I looked for a crystal among 11 crystals that contain sodium with a band gap of 1.69 eV, give or take 0.20 eV. Each candidate was calculated in turn with r2SCAN in VASP 6.6.1. Before these calculations, the structures had been relaxed with PBE. Known mean atomic mass of the candidates:

```
candidate,mean atomic mass (u)
NaReS4 (I4_1/amd),56.2
NaAgO (I4/mmm),49.0
NaLi2C3N3O3 (Cm),13.6
Na6ZnAl2 (C2/m),28.6
NaNO2 (Imm2),17.2
RbNaTiF6 (F-43m),30.0
NaNbSb2O6 (P4mm),45.5
Na2NbSbO6 (R3),35.7
Na2Ta2P3Cl3 (Amm2),60.7
CsNaNbSe2 (P3m1),81.3
NaS (P-62m),27.5
```

I chose the next candidate using a trend from earlier results for crystals that contain sodium: where the mean atomic mass is higher, the band gap is mostly smaller.

The search starts at RbNaTiF6, whose band gap is 5.34 eV.

Since the result is above the target, I picked Na2Ta2P3Cl3, with a higher mean atomic mass of 60.7 u. Its result is 0.00 eV.

Drawing a straight line through the last two results points to a mean atomic mass near 51.0 u. I ran NaAgO, with 49.0 u, and got 1.55 eV.

That matches the target of 1.69 eV within the tolerance, so this crystal is the one, found after three runs.